**Locating a crystal with a specified minimum direct gap among crystals of space group P3m1**

Target: a minimum direct gap of 1.0 eV, within 0.1 eV, among 10 crystals of space group P3m1. Candidates are calculated sequentially with LDA in CP2K 2026.2.

Values of volume per atom from earlier calculations are available for all candidates:

| candidate | volume per atom (Å³) |
|---|---|
| Ga2BAs3 | 19.167 |
| Ge2SnTe2Se | 25.915 |
| Al5GaN6 | 10.334 |
| AlGaBN3 | 9.061 |
| Sc3BN4 | 11.993 |
| AlIn2AsP2 | 24.029 |
| Al2GaAsP2 | 20.671 |
| ScInO3 | 11.382 |
| AgGaS2 | 17.964 |
| ZnHgS2 | 21.532 |

The choice of candidate is guided by earlier results for crystals of space group P3m1: in these, the volume per atom and minimum direct gap mostly move in opposite directions, so a larger volume per atom points to a smaller minimum direct gap.

For the first candidate, AlGaBN3, the result is 3.6 eV.

As the value exceeds the target, a crystal with a larger volume per atom is chosen next. This is ZnHgS2, at 21.532 Å³, and the result is 0.3 eV.

From the last two results, a linear estimate places the target at about 18.887 Å³ in volume per atom. Among those left, Ga2BAs3 is nearest, with 19.167 Å³, and returns 0.2 eV.

Unexpectedly, Ga2BAs3 moves the result away from the target, indicating that more than the volume per atom is at work. Further candidates are therefore calculated. As the value falls short of the target, a crystal with a smaller volume per atom is chosen next. This is Sc3BN4, at 11.993 Å³, and the result is 2.6 eV.

A linear estimate from the last two results suggests a volume per atom of roughly 16.776 Å³. The nearest remaining candidate is AgGaS2, at 17.964 Å³, which yields 1.0 eV.

That matches the target within the tolerance, and the search stops.